## Searching among crystals of space group I-4 for a particular band gap

I had 10 crystals of space group I-4 and wanted one with a band gap of 2.02 eV, give or take 0.20 eV. Using LDA in VASP, I calculated the band gap for one candidate after another. Before these calculations, I had relaxed the crystal structures with r2SCAN.

Here is the mean atomic mass of each candidate, known in advance:

```json
[
  {"candidate": "CaMgAlAgS4", "mean atomic mass (u)": 40.93},
  {"candidate": "ZrSnSe4", "mean atomic mass (u)": 87.64},
  {"candidate": "MgCdSi2P4", "mean atomic mass (u)": 39.60},
  {"candidate": "BaCaZrHfO6", "mean atomic mass (u)": 54.31},
  {"candidate": "MgCdPb2As4", "mean atomic mass (u)": 106.35},
  {"candidate": "Cu2ZnSnSe4", "mean atomic mass (u)": 78.38},
  {"candidate": "Cd2SiSnP4", "mean atomic mass (u)": 61.94},
  {"candidate": "BaMgZrHfO6", "mean atomic mass (u)": 52.73},
  {"candidate": "Mg2GeSnAs4", "mean atomic mass (u)": 67.45},
  {"candidate": "Si5GeN8", "mean atomic mass (u)": 23.22}
]
```

Earlier results offer a useful hint for crystals of space group I-4. Those with a higher mean atomic mass mostly have a smaller band gap, so I chose with that in mind. I began with Cu2ZnSnSe4 and got 0.00 eV. Falling short of the target, I turned to a crystal with a lower mean atomic mass, CaMgAlAgS4 at 40.93 u. It gives 2.01 eV. With this, the search is over: this crystal is the one I was after.